# A target volume per atom for MgSnO3 (R-3) and the strain along [0001] under uniaxial stress that yields it

At which strain along [0001] under uniaxial stress does the volume per atom of MgSnO3 (R-3) reach 11.688 Å³, within 0.007 Å³? We answer this with calculations using SevenNet-0 in SevenNet. The runs are limited to -0.75, 0, +0.75 and +1.5 %.

The first setting tried is 0 %. It yields 11.738 Å³. Our value is too high. It is known that stretching a crystal usually gives it more volume. This points to -0.75 % as the next setting. With -0.75 %, the value is 11.688 Å³. The value lies within the tolerance. We stop after two runs.